## Finding the biaxial strain in the (001) plane for a set band gap in Ba2YNbO6 (Fm-3m)

Runs with r2SCAN in Quantum ESPRESSO determine the biaxial strain in the (001) plane at which Ba2YNbO6 (Fm-3m) has a band gap of 3.492 eV, within 0.006 eV. Only the settings -0.75, 0, +0.75 and +1.5 % are available for this search.

The first run, at 0 %, gives 3.549 eV. That exceeds the target. To learn which way to go, a second run at -0.75 % follows and returns 3.551 eV. The direction was wrong. The next run, at +1.5 % on the opposite side, gives 3.439 eV. The last two runs, joined by a straight line, point to about +0.44 %. The search takes +0.75 %, the nearest available, and obtains 3.493 eV. This result is close enough to 3.492 eV, and the search ends after four runs.